The task is to find the strain along [111] under uniaxial stress at which Si3SnC4 (P-43m) has a maximum zone-centre phonon frequency without LO shift of 821 cm⁻¹, to within 1 cm⁻¹. The maximum zone-centre phonon frequency without LO shift is calculated with LDA in VASP 6.6.1. We are restricted to runs at -3.6, -2.4, -1.2 and 0 %.

The first run, at -2.4 %, gives 813 cm⁻¹. This is too low, and a single run does not show which way to go, so a second run is made at -3.6 %. It gives 821 cm⁻¹. This is within the tolerance of the target, so the search ends here.